Target: a density of 11.675 g/cm³ ± 0.008 g/cm³ for CoPt3O6 (Cmmm). Setting varied: biaxial strain in the (001) plane. Method: LDA in GPAW 26.7.0. Runs are available only at -1.5, -1, -0.5 and 0 %.

At 0 %, the starting point, the result is 11.627 g/cm³. The last result is too low. Given that stretching a crystal usually lowers its density, the search continues with -0.5 %. The result there is 11.680 g/cm³. The value falls inside the tolerance, and the search ends here.